The task is to find a crystal with a density of 8.719 g/cm³, within 0.200 g/cm³. There are 11 crystals of space group Pmm2 that contain cobalt to choose from. We calculate them one by one with EAM in LAMMPS 22 Jul 2025. Each candidate's mean atomic mass is known in advance. It is listed below.

| candidate | mean atomic mass (u) |
|---|---|
| FeCo3Ni3Pt | 75 |
| Co6NiPd | 65 |
| Fe8Co4NiPd3 | 66 |
| CoNi6Pt | 76 |
| FeCoNi2PdPt3 | 115 |
| Fe3Co4Ni5 | 58 |
| Fe3CoNi4Pt4 | 103 |
| Fe3Co4Ni4Pt | 69 |
| FeCo | 57 |
| CoNiCuPd | 72 |
| FeCo3 | 58 |

Earlier results hold a useful hint for crystals of space group Pmm2 that contain cobalt. Those with a higher mean atomic mass tend to have a higher density. So the mean atomic mass guides the search.

We begin with Fe8Co4NiPd3 and obtain 8.998 g/cm³. The value is above the target. Next comes Co6NiPd, whose mean atomic mass is lower at 65 u. The result is 9.239 g/cm³. The result for Co6NiPd moved away from the target, against the rule of thumb. So the mean atomic mass is not all that counts. We continue the search. To bring the value down, we pick Fe3Co4Ni5, whose mean atomic mass of 58 u is lower. This yields 8.633 g/cm³. This is the crystal we want. It took three runs to find it.